# The effective electron mass across crystals that contain phosphorus and the search for a chosen value

The aim is to identify, among 11 crystals that contain phosphorus, one with an effective electron mass of 0.35 mₑ within 0.01 mₑ, and to this end the candidates are calculated one at a time with LDA in Quantum ESPRESSO. Structural relaxation had been performed earlier with PBE, and the resulting crystal structures were used as they were.

Earlier calculations have already provided the minimum direct gap for every candidate, and these values are collected below.

| candidate | structure | minimum direct gap (eV) |
|---|---|---|
| BP | wurtzite | 2.71 |
| Al3BP2N2 | Pm | 0.67 |
| Al4As3PO16 | I-4 | 4.27 |
| Al4As3P | P3m1 | 1.56 |
| Ga5As2P3 | R3m | 0.59 |
| AlGa2As2P | I-4m2 | 0.87 |
| Al4AsP3 | Amm2 | 1.35 |
| B3P2N | P3m1 | 0.64 |
| Al3AsP2 | Pmm2 | 1.34 |
| AlIn2AsP2 | P3m1 | 0.58 |
| Al2AsP | R3m | 1.95 |

Previous results for crystals that contain phosphorus suggest a common trend: where the minimum direct gap is larger, the effective electron mass is mostly larger as well, and the search draws on this.

The first candidate is Al4As3PO16, and its effective electron mass is calculated to be 0.64 mₑ. Since this is too high, a crystal with a smaller minimum direct gap is taken next: BP, with a minimum direct gap of 2.71 eV, which gives 0.35 mₑ. This crystal is therefore the one that was sought, and the search ends here.